Using the unnamed code with r2SCAN+D3(BJ), I searched for the shear strain between [1-100] and [11-20] at which the mean nearest-neighbour distance of WSe2 (P6_3/mmc) comes to 2.529 Å, within 0.001 Å. The settings we could run are 0, +2.25, +4.5 and +6.75 %. Nothing in between was computed.

At +6.75 % the result is 2.503 Å. The value from the first run is too low, and that run used the end setting of the range. So the only settings worth trying are on the opposite side. With +2.25 % the result is 2.520 Å.

Drawing a straight line through the last two results puts the target near -0.1 %. I ran the nearest setting, 0 %, and got 2.528 Å. That is within the tolerance, so the search stops here.